**Tuning the mean nearest-neighbour distance of In4BiSb3 (I4mm) by pressure**

The mean nearest-neighbour distance of In4BiSb3 (I4mm) is to be brought to 2.9846 Å, within 0.0007 Å, by choosing the pressure. The calculations use the unnamed code with r2SCAN. Calculations can be done at 0, 0.5, 1, 1.5 and 2 GPa and at no other setting.

A first calculation at 0 GPa yields 2.9947 Å. It is known that pressure usually brings the atoms closer together. With the current value too high, the search continues at 0.5 GPa, which yields 2.9918 Å. The last step went the right way but not far enough, so the next run is at 1 GPa, further on. It gives 2.9885 Å. A straight line through the last two runs reaches the target at about 1.59 GPa. The nearest setting available is 1.5 GPa, which gives 2.9850 Å. The result lies close enough to 2.9846 Å, so the search stops after four runs.